How I found the pressure for a chosen density in FeC5O5 (C2/c)

I wanted to find the pressure at which FeC5O5 (C2/c) has a density of 2.22 g/cm³, give or take 0.02 g/cm³, and used rVV10 in the unnamed code to get there. I can only run the calculations at 0, 1.5, 3 and 6 GPa, so the answer has to come from one of those settings.

First I tried 6 GPa. That gives 2.44 g/cm³. The result so far is too high, and pressure raises the density. That points to 3 GPa, and the run there gave 2.27 g/cm³. Linearly, the last two runs point to about 2.1 GPa. I used 1.5 GPa, the nearest available setting, which comes out at 2.15 g/cm³. Between the neighbouring settings 1.5 GPa and 3 GPa, the result crosses 2.22 g/cm³, yet both miss the tolerance. The best I have is 3 GPa, at 2.27 g/cm³. If you draw a straight line between the two, it reaches 2.22 g/cm³ at about 2.4 GPa.